A screen of crystals of three elements for a given effective electron mass

Here we have 12 crystals of three elements. We want one whose effective electron mass is 0.151 mₑ, give or take 0.030 mₑ. The runs use PBE in CP2K, one candidate at a time. The atomic positions and cells had been relaxed with PBEsol before these runs.

Below is the minimum direct gap of each candidate, as found in earlier calculations.

```
candidate,structure,minimum direct gap (eV)
NaBF4,Cmcm,8.3
Mg2Zn3S5,R3m,2.3
WSiO5,Pm,2.7
Na3Ag2Cl5,Immm,2.1
Al2InN3,Cmc2_1,2.3
Li5SbO,F-43m,0.8
Ag6ICl5,Cmmm,2.4
SiPb6O8,P6_3mc,2.2
In2SnO5,Pnma,1.1
GaIn6P7,R3m,0.5
ZnSeO3,Pbca,4.1
ZnSnO3,C2/m,0.8
```

Earlier results for crystals of three elements show a pattern. Those with a larger minimum direct gap mostly have a larger effective electron mass. We use this to choose the next candidate.

We begin with WSiO5 and obtain 2.424 mₑ. The result is too high. A crystal with a smaller minimum direct gap should help. We choose Li5SbO, at 0.8 eV, and get 0.128 mₑ. So this is the crystal we were looking for.